This experiment determines, with MACE-MPA-0 in MACE 0.3.16, the biaxial strain in the (100) plane at which HfSi3Ge2N8 (Pm) has a volume per atom within 0.020 Å³ of 12.049 Å³. Calculations can be carried out at the following settings only: -0.8, 0, +0.8 and +1.6 %.

Run 1, at 0 %, gives 12.163 Å³. The current result is too high. It is known that stretching a crystal usually gives it more volume, so the search moves to −0.8 %, where the value is 12.047 Å³. The value is within the tolerance, which ends the search after two runs.